Search among films that contain oxygen for a crystal with a given ionisation energy

Using Quantum ESPRESSO with PBEsol, I determine which of 10 films that contain oxygen has an ionisation energy of 5.670 eV, to within 0.200 eV, by calculating one candidate after another. Earlier calculations give the following mean nearest-neighbour distance for the candidates.

<table>
<tr><th>candidate</th><th>crystal structure</th><th>film</th><th>mean nearest-neighbour distance (Å)</th></tr>
<tr><td>LiGaO2(001)</td><td>I4_1/amd</td><td>4.3 Å</td><td>1.99</td></tr>
<tr><td>NaScO2(11-20)</td><td>R-3m</td><td>4.7 Å</td><td>2.11</td></tr>
<tr><td>LaClO(100)</td><td>P4/nmm</td><td>8.1 Å</td><td>2.52</td></tr>
<tr><td>BaO(110)</td><td>rock salt</td><td>5.9 Å</td><td>2.65</td></tr>
<tr><td>SiO2(001)</td><td>P4_12_12</td><td>7.0 Å</td><td>1.58</td></tr>
<tr><td>LiNbO3(001)</td><td>C2/c</td><td>14.7 Å</td><td>1.89</td></tr>
<tr><td>ZnSb2O6(100)</td><td>P4_2/mnm</td><td>7.0 Å</td><td>1.96</td></tr>
<tr><td>RbKCu2O4(010)</td><td>Amm2</td><td>9.4 Å</td><td>2.02</td></tr>
<tr><td>Sb2PClO(100)</td><td>P4/nmm</td><td>3.9 Å</td><td>2.38</td></tr>
<tr><td>BaZnO2(10-10)</td><td>P3_121</td><td>17.0 Å</td><td>2.08</td></tr>
</table>

Among films that contain oxygen, a larger mean nearest-neighbour distance has mostly gone with a lower ionisation energy in earlier results. I let this guide my choice. I begin with RbKCu2O4(010) and obtain an ionisation energy of 3.594 eV. With the result below the target, I go to a smaller mean nearest-neighbour distance and calculate SiO2(001) (1.58 Å). It gives 8.082 eV. From a straight line through the previous two points, I expect the target at a mean nearest-neighbour distance of roughly 1.82 Å. I calculate LiNbO3(001) (1.89 Å), the nearest one left, and obtain 6.259 eV. The linear estimate points to a mean nearest-neighbour distance of about 1.99 Å. I take LiGaO2(001), whose mean nearest-neighbour distance of 1.99 Å is nearest among the remaining ones, and get 5.779 eV. This is the crystal sought. The search is complete.